**Matching a desired transverse speed of sound within a set of crystals of four elements**

Among 15 crystals of four elements, I looked for one with a transverse speed of sound of 4.38 km/s within 0.10 km/s, calculating the transverse speed of sound with PET-OMAD-S in UPET for one candidate at a time.

Table 1 lists the mean nearest-neighbour distance of each candidate, taken from earlier calculations.

| candidate | structure | mean nearest-neighbour distance (Å) |
|---|---|---|
| GaCuSiSe4 | I-4 | 2.3320 |
| Sc2AlGaSe6 | R3 | 2.5756 |
| InAgTeSe | P1 | 2.7798 |
| K2Li2SeS | Imma | 2.7623 |
| K2MgZnF6 | Fm-3m | 2.1651 |
| TaNb2VC4 | I-4m2 | 2.1669 |
| Al3NiIrRu | P4mm | 2.5300 |
| SiGeSnN4 | Cc | 1.8003 |
| MgZn3W4N8 | C2/m | 2.1254 |
| MgCdHgS3 | P3m1 | 2.4879 |
| RbLaAl2As2 | Pm | 2.7645 |
| LiMgPtSn | F-43m | 2.7770 |
| Ti2Ta2VC5 | R-3m | 2.1506 |
| MgSnB2O6 | R-3 | 1.5228 |
| Mg8TeSe4S3 | R-3m | 2.6815 |

For crystals of four elements, previous results indicate that the transverse speed of sound is mostly lower when the mean nearest-neighbour distance is larger. This guided my selection.

The search opened with SiGeSnN4, which yielded 3.63 km/s.

The value falls short of the target. I therefore chose a candidate with a smaller mean nearest-neighbour distance, namely MgSnB2O6 (1.5228 Å), and obtained 4.41 km/s.

This agrees with 4.38 km/s within the tolerance, so no further candidates needed to be examined.